The aim of this search is to find the biaxial strain in its plane at which the band gap of ZrSnS4 (single layer) reaches 0.364 eV, within 0.005 eV. The question is answered with PBE calculations in VASP. The calculations are possible at the settings -1, -0.5, 0, +0.5 and +1 % and at no others.

The first calculation, at 0 %, gives 0.311 eV. The result so far is too low, but with only one point the direction of change is not yet known. A second run at +0.5 % gives 0.337 eV.

A linear estimate from the last two points puts the target at roughly +1.02 %. The next run is therefore made at +1 %, the nearest available setting, and gives 0.363 eV. This is close enough to the target to end the search, which took three runs in total.